# Finding the biaxial strain in the (001) plane that gives Sc2AlN3 (Immm) a chosen strain normal to the plane

At which biaxial strain in the (001) plane does the strain normal to the plane of Sc2AlN3 (Immm) reach 1.17 %, within 0.20 %? PBEsol calculations in VASP answer this. Only -3, -1.5, +1.5 and +3 % are available as settings for the runs.

The first run, at −3 %, gives 1.52 %.
We know that a crystal that is stretched in a plane usually gets thinner across it. With the current value too high, this points to +1.5 %, which yields −0.63 %.
The target lies between the results at −3 % and +1.5 %, so we run at −1.5 %, between them. It gives 0.72 %.
Neither −3 % nor −1.5 % gives a result within the tolerance, although the target 1.17 % lies between them and no setting exists in between. The best available choice is −3 %, with 1.52 %. A linear estimate puts the target near −2.3 %.